Among 12 crystals that contain magnesium, the search looks for one whose band gap comes to 1.89 eV, give or take 0.20 eV, calculating candidates one by one with GLLB-SC in GPAW. These calculations started from structures already relaxed with PBEsol. The following table gives the known mean atomic mass for every candidate.

```
candidate	mean atomic mass (u)
MgCu2SnS4 (I-4)	49.79
MgGa2GeN4 (I-4)	36.55
MgCd2Se3 (I-4m2)	81.01
MgZn2S3 (I-4m2)	41.87
Mg2GeO4 (spinel)	26.46
K2MgHfO4 (C2/m)	43.12
BaMg2Sb2 (P-3m1)	85.89
MgF2 (fluorite)	20.77
Mg2Zn2Te2SeS (Pm)	68.20
Mg3CdH5F3 (Amm2)	20.61
Mg3CdO4 (Cm)	31.17
MgZnHgTe3 (Imm2)	112.18
```

Earlier results for crystals that contain magnesium offer a useful guide: among them, a higher mean atomic mass mostly goes with a smaller band gap. That pattern shapes the choice of which candidate to try. The first candidate is MgF2, and its band gap comes out at 11.55 eV. The value lies above the target. A higher mean atomic mass is needed, and MgZnHgTe3, with 112.18 u, gives 1.46 eV. The result falls short, which calls for a crystal with a lower mean atomic mass. The choice falls on BaMg2Sb2, at 85.89 u, and the calculation gives 1.80 eV. The result sits close enough to the target to settle the matter, and the search ends with this crystal after three runs.